Finding the pressure at which Y2Al8Co (P4/mmm) reaches a target density

Question: at which pressure does the density of Y2Al8Co (P4/mmm) reach 3.786 g/cm³, within 0.030 g/cm³? Calculations with PBE in the unnamed code answer it. Runs are possible only at 0, 5, 10 and 15 GPa.

We start at 15 GPa and get 4.319 g/cm³. The current result is too high. It is known that pressure raises the density. This points to 10 GPa, which gives 4.161 g/cm³. By a straight line through the two latest runs, the target falls at about -1.9 GPa. The closest setting, 0 GPa, yields 3.784 g/cm³. This lies within the tolerance, so the search ends after three runs.